This entry records a search for the strain along [001] under uniaxial stress at which Al3InP4 (P-43m) has a transverse strain of 0.19 %, to within 0.03 %. All runs use PBE+D3(BJ) in SIESTA. No settings other than -1, -0.5, +0.5 and +1 % could be computed in this series.

A first calculation was made at +1 %. It gave −0.34 %.
The present result is too low, and because a crystal that is stretched in one direction usually shrinks across it, the appropriate side of the range is clear. The next run, at +0.5 %, returned −0.17 %.
The last two results, joined by a straight line, indicate roughly −0.56 %. At −0.5 %, the closest setting, the result was 0.17 %.
The target is thus met within the tolerance, and the search concludes.